Here there are 10 crystals of four elements, and the goal is the one whose effective electron mass comes to 0.36 mₑ, within 0.01 mₑ. Each candidate is calculated separately with PBE, using the unnamed plane-wave code.

The earlier calculations give us the band gap of every candidate, as the table shows:

```
candidate           band gap (eV)
ScAlGa2N4 (Cm)               1.85
Y2ScInN4 (I-4m2)             0.84
ScAl2GaO6 (P2_1/c)           2.62
Rb2Li2AsBr (R3m)             0.33
BaCaCl2F2 (Imma)             5.55
AlGaIn2O6 (P-6m2)            1.64
InBiTeS2 (Imm2)              1.24
Zr2GeSnO8 (I-42m)            2.29
MgZn2CdTe4 (P-4m2)           1.09
YGaIn2O6 (P-6m2)             1.31
```

What guides the choice is a trend in earlier results for crystals of four elements: where the band gap is larger, the effective electron mass is mostly larger too. The first calculation is for AlGaIn2O6, and the result is 0.22 mₑ. We're below the target, so we pick ScAl2GaO6, whose band gap of 2.62 eV is larger. That gives 0.38 mₑ. A straight line through the last two results puts the target at a band gap of about 2.50 eV. Among the candidates left, Zr2GeSnO8 comes nearest with 2.29 eV, and it gives 0.42 mₑ. The result for Zr2GeSnO8 moved away from the target, against the rule of thumb, so the band gap isn't the whole story. Still, the search goes on. We're above the target, so we pick ScAlGa2N4, whose band gap of 1.85 eV is smaller. That gives 0.36 mₑ. That matches the target of 0.36 mₑ, so this is the crystal the search was after.